So, for ZrHfO4 (Pc): which pressure brings its change in volume per atom to -2.93 %, to within 0.20 %? We'll work it out with PBEsol, using GPAW. Keep in mind that the choices are 2.5, 5, 7.5 and 10 GPa. We can't do a run at any other setting.

First try: 10 GPa, which gives -6.06 %. Too low on the first try, and that was at the end of the range, so there is nothing further in that direction. We go to 7.5 GPa, which comes out at -4.59 %. The linear estimate from the last two runs puts the target at about 4.7 GPa. At 5 GPa, the nearest option, we get -3.05 %. That's within the tolerance of the target, so we can stop here.